Finding the share of Se replaced by P that sets the maximum gap near the Fermi level of LuTlSe2 (R-3m)

This search looks for the share of Se replaced by P at which the maximum gap near the Fermi level of LuTlSe2 (R-3m) comes to 1.11 eV, within 0.02 eV. Each run uses BLYP in VASP 6.6.1. All structures come from an earlier relaxation with r2SCAN. Only the values 0, 7.14, 12.5 and 25 % can be sampled in the calculations.

At 25 %, the first run gives 0.41 eV. Run one used the outermost setting, and the value came out too low. The remaining settings are all on one side. The search moved to 7.14 %. This run gave 1.08 eV. The value moved toward the target but did not reach it. The next run goes further, to 0 %. It gives 1.12 eV. The result is within the tolerance, so the search stops. In total we made three runs. Between the runs, an interpolation puts the exact value of 1.11 eV at about 1.78 %.